Tuning the band gap of Li2TaBiO6 (R3) by shear strain between [0001] and [11-20]

The question is at which shear strain between [0001] and [11-20] the band gap of Li2TaBiO6 (R3) reaches 2.35 eV, within 0.01 eV. I answer it with mTASK calculations in VASP. Structural relaxation was done separately, with r2SCAN, before the calculations reported here. Only the following settings can be run: 0, +1.5, +3 and +4.5 %.

My first setting was 0 %, which gives 2.47 eV. The first run was at the end of the setting range, and its value was too high. With only one direction left, I moved to +1.5 %, which gave 2.43 eV. From the last two runs, a linear estimate points to about +4.5 %, so I chose +4.5 % as the nearest available setting. It gives 2.35 eV. That meets the target within tolerance. I ended the search after three runs.